## Tuning the density of Zr3CN (R3c) by means of the biaxial strain in the (10-10) plane

At what biaxial strain in the (10-10) plane does the density of Zr3CN (R3c) reach 6.561 g/cm³, to within 0.010 g/cm³? This is answered with a series of PBE calculations in VASP 6.6.1. Runs are possible at -1, 0, +1 and +2 % and at no other setting.

The first run, at 0 %, gives 6.635 g/cm³.

At this point the result is too high. It is known that stretching a crystal usually lowers its density, so the search moves to +1 %, obtaining 6.559 g/cm³.

This meets the target of 6.561 g/cm³ within the tolerance, which concludes the search.

An interpolation between the runs puts the exact target of 6.561 g/cm³ at roughly +0.97 %.